# Finding the biaxial strain in its plane that gives ZnCd2Cl6 (single layer) a chosen film height

What biaxial strain in its plane brings the film height of ZnCd2Cl6 (single layer) to 2.86 Å? We accept anything within 0.01 Å and find it with WC calculations in SIESTA. The list of possible settings is short: 0, +1.2, +2.4 and +3.6 %. Nothing outside that list can be run.

First we try +3.6 %. The result is 2.73 Å.

Since the first run sat at one end of the range and its value was already too low, there is only one direction left to go. So we move to +2.4 %, which gives 2.78 Å.

If we draw a straight line through the last two points, it hits the target near +0.5 %. So we run at 0 %, the closest available setting, and get 2.86 Å.

This is close enough to 2.86 Å, and we can stop after three runs.